## Which share of Ag replaced by Hg gives RbIn6Ag4 (P-6m2) the lattice parameter a I want

I wanted the share of Ag replaced by Hg at which RbIn6Ag4 (P-6m2) has a lattice parameter a of 8.4023 Å, to within 0.0060 Å. To find it, I ran rev-vdW-DF2 in CP2K 2026.2. I have 0, 8.33, 12.5 and 25 % to choose from when setting up runs, and nothing in between.

I began with 12.5 % and got 8.3049 Å. Too low so far. With only one point the direction is unclear, so the second run is at 25 %, giving 8.4029 Å. That is within the tolerance, so the search ends here.